### Finding a target elastic constant C44 among crystals with the rutile structure

The runs below search 8 crystals with the rutile structure for one whose elastic constant C44 is 46.64 GPa, allowing 5.00 GPa either way. Each run covers one candidate and uses PBE in CP2K 2026.2. For each candidate, the mean nearest-neighbour distance is already known from previous calculations. These values are listed below.

```
candidate,mean nearest-neighbour distance (Å)
ZnF2,2.068
TeO2,2.198
WO2,1.972
CaH2,2.218
HfO2,2.086
SiO2,1.774
RuO2,1.962
TiO2,1.958
```

Within crystals with the rutile structure, previous results show an opposite trend between the two properties: as the mean nearest-neighbour distance increases, the elastic constant C44 mostly decreases. The next candidate is chosen with this in mind.

1. For the first candidate, CaH2, the calculation gives 22.07 GPa.
2. The last result is too low, so a crystal with a smaller mean nearest-neighbour distance is next: TeO2, whose mean nearest-neighbour distance is 2.198 Å. It gives 47.49 GPa.

The search stops here, since this crystal is the one that was looked for.